# Screening volumes per atom of crystals that contain bismuth

Using r2SCAN+D3(BJ) in VASP, candidates from 12 crystals that contain bismuth are calculated one after the other until one has a volume per atom within 0.50 Å³ of 27.64 Å³.

Known mean atomic mass for all candidates:

| candidate | structure | mean atomic mass (u) |
|---|---|---|
| BiI | CsCl type | 167.9 |
| Bi5AsTe5Se4 | P3m1 | 138.2 |
| BiI | C2/m | 167.9 |
| Bi2Sb2Te5Se | Pm | 137.8 |
| GaBi5Te5Se4 | P3m1 | 137.9 |
| BiI | P6_3/mmc | 167.9 |
| Bi6Te3SeS5 | Cm | 125.1 |
| Bi2TeSeS | C2/m | 131.3 |
| Bi2Te2Se | R-3m | 150.4 |
| InBiTe3 | Cm | 141.3 |
| BiAsTeSe2 | R3m | 113.9 |
| GaBiTeSe2 | P3m1 | 112.8 |

Within crystals that contain bismuth, earlier results mostly pair a higher mean atomic mass with a larger volume per atom. The selection follows this.

Starting with GaBiTeSe2, the result is 27.05 Å³. Too low. Next is BiAsTeSe2, which has a higher mean atomic mass (113.9 u), giving 27.53 Å³. This is the crystal we were looking for, so the search stops here.